## Finding the share of Hg replaced by Cd that gives HgTe (zinc blende) a chosen lattice parameter a

Using r2SCAN in the unnamed plane-wave code, we look for the share of Hg replaced by Cd that brings the lattice parameter a of HgTe (zinc blende) to 6.562 Å, within 0.001 Å. Keep in mind that the settings are fixed in advance. Only 0, 25, 50, 75 and 100 % can be used.

At 0 %, the first run gives a value of 6.574 Å.

The first run used a setting at one end of the range, and its value came out too high. Only settings on one side remain, so the next run uses 50 %. It gives 6.565 Å.

From the last two runs, a linear estimate gives about 67 %. The run at 75 %, the nearest setting available, yields 6.561 Å.

With this result close enough to 6.562 Å, the search ends after three runs.

All runs described so far are summarised below, in the order in which they were performed.

| share replaced (%) | a (Å) |
|---|---|
| 0 | 6.574 |
| 50 | 6.565 |
| 75 | 6.561 |